Question: at what biaxial strain in the (0001) plane does the minimum direct gap of GaInO3 (R32) reach 1.19 eV, within 0.02 eV? I answered this with RPBE calculations in SIESTA 5.4.2. Only -2.4, -1.2, 0, +1.2 and +2.4 % can be run, and nothing in between.

A first run at -1.2 % yields 1.42 eV.

Above the target, and one run cannot tell which way to move. At +1.2 %: 1.19 eV. That is close enough to 1.19 eV to be within the tolerance, so no further runs are needed.